The question was at which share of Zr replaced by Hf the mean nearest-neighbour distance of ZrSiGe (F222) would be 2.688 Å, with a tolerance of 0.001 Å. It was answered by runs with PET-OMat-S in UPET 0.3.1. The runs were restricted to the following settings: 0, 25, 50, 75 and 100 %.

Starting at 0 %, the calculation returned 2.705 Å. The value from the first run was too high, and that run had already used a setting at the limit of the range. This left settings on one side only. The run with 50 % gave 2.695 Å. A straight line through the last two runs reached the target at about 85 %. The nearest available setting, 75 %, gave 2.689 Å. This met the tolerance, and the search stopped after three runs.